The aim was to find the share of Ag replaced by Li at which the density of AgF (CsCl type) reached 8.1 g/cm³, within 0.3 g/cm³. Calculations with PBEsol in VASP 6.6.1 were used to answer this. Runs were possible only at the following settings: 0, 50, 75 and 100 %.

Starting at 75 %, the calculated value was 4.1 g/cm³. As the value fell short of the target and one run could not show the direction, a second run was made at 0 %. It returned 8.2 g/cm³. This was within the tolerance of the target, and the search ended after two runs.